Which of 10 crystals of two elements has an electronic permittivity of 2.245, within 0.200? The electronic permittivity is calculated with PBE+D3(BJ) in VASP, one candidate at a time. Prior to the calculations, each structure was relaxed using PBEsol.

The minimum direct gap of each candidate is known from earlier calculations and is listed below.

| candidate | minimum direct gap (eV) |
|---|---|
| ZnTe (zinc blende) | 1.34 |
| CsI (rock salt) | 4.04 |
| SiC (zinc blende) | 4.54 |
| Si3N4 (I-43d) | 4.26 |
| CaF2 (Pmc2_1) | 6.82 |
| CaF2 (fluorite) | 7.68 |
| SiC (P3m1) | 2.91 |
| Si3N4 (P6_3/m) | 4.51 |
| AlF3 (R-3c) | 7.82 |
| Si3N4 (Fd-3m) | 3.44 |

Previous results for crystals of two elements relate the two properties. Those with a larger minimum direct gap mostly have a lower electronic permittivity, and this directs the choice.

Starting with ZnTe, the result is 8.864.

Since the value is too high, the search moves to a larger minimum direct gap. CaF2 (Pmc2_1), with 6.82 eV, gives 2.273.

This crystal is the one sought, and the search ends.